Determination of the biaxial strain in the (0001) plane that yields a prescribed band gap in SiSe2 (CdI2 type)

At which biaxial strain in the (0001) plane does the band gap of SiSe2 (CdI2 type) come to 0.372 eV, within 0.008 eV? This is determined below with LDA (VWN) in FLEUR MaX-R8.1. The calculations were carried out on structures that had already been relaxed with HSE06+D3. The settings considered here are restricted to 0, +0.75, +1.5 and +2.25 %.

At 0 %, a value of 0.346 eV is obtained. The first calculation used the setting at one end of the range and gave a value below the target. The search was accordingly restricted to the remaining side, where +0.75 % yielded 0.388 eV. The search therefore ends without a suitable setting. Although 0.372 eV is bracketed by the results for 0 % and +0.75 %, neither is close enough. +0.75 % comes nearest, giving 0.388 eV. By linear interpolation, the target would be reached at about +0.46 %.